Let us find, among 13 crystals of space group P4/nmm, one whose longitudinal speed of sound is 3.5 km/s within 0.1 km/s. We calculate the candidates one by one with PET-MAD-S 1.6 in UPET. The candidates and their known mean atomic mass are as follows.

| candidate | mean atomic mass (u) |
|---|---|
| HfTiN2 | 63.59 |
| PdIrGe | 123.76 |
| BaScGeF | 68.48 |
| NaMgAs | 40.74 |
| CsRbNaScF6 | 40.03 |
| SrCaO2 | 39.92 |
| TaNb | 136.93 |
| NaMgP | 26.09 |
| CaCdPF | 50.62 |
| NaMgBi | 85.42 |
| NaMgSb | 56.35 |
| TiWN | 81.90 |
| BaGaGeF | 74.67 |

For crystals of space group P4/nmm, earlier results show the mean atomic mass and the longitudinal speed of sound mostly moving in opposite directions, so a higher mean atomic mass suggests a lower longitudinal speed of sound. That guides our choice.

Our first calculation is for CsRbNaScF6, and it gives a longitudinal speed of sound of 4.3 km/s. Since the result exceeds the target, the next candidate has a higher mean atomic mass. This is NaMgSb (56.35 u), which gives 4.2 km/s. Too high a result points to a higher mean atomic mass, and BaGaGeF, at 74.67 u, is calculated next, yielding 3.5 km/s. The result is close enough, so the search can stop here with this crystal.